Which of 10 crystals of the NiAs type has a minimum optical phonon frequency of 156.4 cm⁻¹, within 6.0 cm⁻¹? We calculate the minimum optical phonon frequency one candidate at a time with PBEsol in VASP 6.6.1.

From earlier calculations, the mean nearest-neighbour distance is already known for every candidate:

| candidate | mean nearest-neighbour distance (Å) |
|---|---|
| AlAs | 2.624 |
| PtBi | 2.805 |
| BaS | 3.173 |
| NiB | 1.919 |
| CaTe | 3.164 |
| PtSn | 2.731 |
| MgTe | 2.954 |
| MnTe | 2.781 |
| RhB | 2.115 |
| BaO | 2.711 |

Among crystals of the NiAs type, a larger mean nearest-neighbour distance has mostly gone with a lower minimum optical phonon frequency in earlier results. We use that to guide the choice.

Our first calculation is for PtBi and gives 69.9 cm⁻¹. Below the target. RhB has a smaller mean nearest-neighbour distance, 2.115 Å, and gives 214.6 cm⁻¹. The result is too high, so the next mean nearest-neighbour distance should be larger. AlAs has 2.624 Å. It gives 157.2 cm⁻¹. So this is the one, and no further candidates need checking.